The share of Ta replaced by Bi at which Ta2O5 (Cmmm) reaches a given lattice parameter b

To find the share of Ta replaced by Bi at which Ta2O5 (Cmmm) has a lattice parameter b of 13.05 Å (within 0.01 Å), calculations were run with HISS+SOC using the unnamed code. The settings covered by the runs are 0, 8.33, 12.5 and 25 %. No other settings can be checked with this data.

At 8.33 %, the first calculation gives 13.02 Å. Since the value is too low and the direction is not yet known, a second run is made at 25 %. The result is 13.12 Å.

Following a straight line through the two most recent runs, the target would be met at roughly 13.3 %. At 12.5 %, the nearest setting, the result is 13.05 Å. That lies close enough to the target of 13.05 Å, so no further runs are needed.